Ionisation energy across films with (11-20) faces

Goal: find, among 12 films with (11-20) faces, a crystal whose ionisation energy is 6.375 eV within 0.050 eV. Calculations use SCAN in VASP 6.6.1, one candidate at a time. For the structures, a prior PBE relaxation was used. From earlier runs, the band gap of each candidate is as follows.

```json
[
  {"candidate": "MgCdSeS(11-20)", "crystal structure": "P3m1", "film": "8.4 Å", "band gap (eV)": 2.53},
  {"candidate": "KBiO3(11-20)", "crystal structure": "R-3c", "film": "6.0 Å", "band gap (eV)": 0.38},
  {"candidate": "CsNaCl2(11-20)", "crystal structure": "R-3m", "film": "6.7 Å", "band gap (eV)": 4.71},
  {"candidate": "ZnCdBrN(11-20)", "crystal structure": "R3m", "film": "5.2 Å", "band gap (eV)": 0.86},
  {"candidate": "Mg2SeS(11-20)", "crystal structure": "P3m1", "film": "10.3 Å", "band gap (eV)": 3.51},
  {"candidate": "ScGaN2(11-20)", "crystal structure": "P3m1", "film": "5.1 Å", "band gap (eV)": 1.76},
  {"candidate": "Al2InAs3(11-20)", "crystal structure": "P3m1", "film": "8.3 Å", "band gap (eV)": 1.45},
  {"candidate": "Cd5Te4S(11-20)", "crystal structure": "R3m", "film": "4.6 Å", "band gap (eV)": 2.21},
  {"candidate": "Al2In3As4P(11-20)", "crystal structure": "R3m", "film": "4.2 Å", "band gap (eV)": 1.99},
  {"candidate": "BN(11-20)", "crystal structure": "wurtzite", "film": "7.7 Å", "band gap (eV)": 4.49},
  {"candidate": "CdS(11-20)", "crystal structure": "wurtzite", "film": "10.5 Å", "band gap (eV)": 2.07},
  {"candidate": "AlGaInAs3(11-20)", "crystal structure": "P3m1", "film": "10.4 Å", "band gap (eV)": 1.11}
]
```

Among films with (11-20) faces, a larger band gap has mostly gone with a higher ionisation energy in earlier results, so the choice is made with that in mind.

The search starts with Mg2SeS(11-20), whose ionisation energy comes out at 6.536 eV. Above target, so the next pick is MgCdSeS(11-20), whose band gap, 2.53 eV, is smaller. Result: 6.344 eV. This is the crystal we were looking for, so the search stops here.